A crystal is sought among 10 point defects in crystals that contain nitrogen whose defect formation energy lies within 0.20 eV of 3.75 eV. The candidates are calculated in turn with PET-MAD-S 1.6, run in UPET.

Values of outward shift of the neighbours, known from earlier calculations, are as follows for each candidate.

```
candidate  crystal structure                                               defect  mean outward shift of neighbours (Å)
Nb8CN7                 P-3m1            N vacancy (site 2 of 3), cell of 31 atoms                                 −0.03
Zr3CN2                  C2/m            N vacancy (site 3 of 3), cell of 23 atoms                                  0.04
HfNbN2                  Pmma                  Nb-on-Hf antisite, cell of 32 atoms                                 −0.02
Nb2CN                   R-3m                         Nb vacancy, cell of 27 atoms                                  0.02
Ti2NbN3                 Immm            N vacancy (site 1 of 2), cell of 29 atoms                                  0.00
B2PN                     R3m                    N-on-P antisite, cell of 52 atoms                                 −0.23
HfTiCN                   R3m                         Hf vacancy, cell of 27 atoms                                  0.08
Hf8N5                  P-4m2            N vacancy (site 4 of 4), cell of 25 atoms                                  0.03
Hf2NbMoN4              P-6m2  N vacancy (next to 3 Hf and 3 Nb), cell of 31 atoms                                 −0.01
TaRuN                 P4/nmm                  Ta-on-Ru antisite, cell of 24 atoms                                 −0.05
```

Earlier results for point defects in crystals that contain nitrogen show that those with a larger outward shift of the neighbours mostly have a higher defect formation energy. This guides the choice of candidates.

The search begins with the N vacancy in Nb8CN7, and the result is 2.10 eV.

A candidate with a larger outward shift of the neighbours should bring the value up. The next one is the N vacancy in Hf8N5, whose outward shift of the neighbours is 0.03 Å, and it gives 3.76 eV.

The search ends here after two runs: this crystal meets the target.